This section records a search for the biaxial strain in the (100) plane at which the mean nearest-neighbour distance of PdIrGe (P4/nmm) equals 2.404 Å to within 0.001 Å. All runs used PBEsol in VASP 6.6.1. Calculations are possible at -1, 0, +1 and +2 % only, and at no other setting.

I started at 0 %, which gives 2.418 Å. The current value is too high. From physics, stretching a crystal usually moves its atoms apart. The next setting is therefore −1 %, and there the value is 2.404 Å. The result meets the target of 2.404 Å within the tolerance, so the search ends after two runs.